**Setting the volume per atom of NbWO4 (Cmmm) by pressure**

At which pressure does the volume per atom of NbWO4 (Cmmm) reach 11.10 Å³, within 0.01 Å³? Calculations with PBEsol in CP2K 2026.2 answer this question. Only the following settings are available for the runs: 0, 2, 4 and 6 GPa.

The search begins at 6 GPa, which gives 11.08 Å³. It is known that pressure lowers the volume per atom. As the current value is too low, the next setting is 2 GPa, and it gives 11.23 Å³. With the target bracketed by 2 GPa and 6 GPa, the run at 4 GPa follows, giving 11.15 Å³. The search ends without a match. Between 4 GPa and 6 GPa, which are neighbours among the available settings, the target of 11.10 Å³ is bracketed, yet both results miss the tolerance. The nearer one belongs to 6 GPa (11.08 Å³), and linear interpolation puts the target at about 5.4 GPa.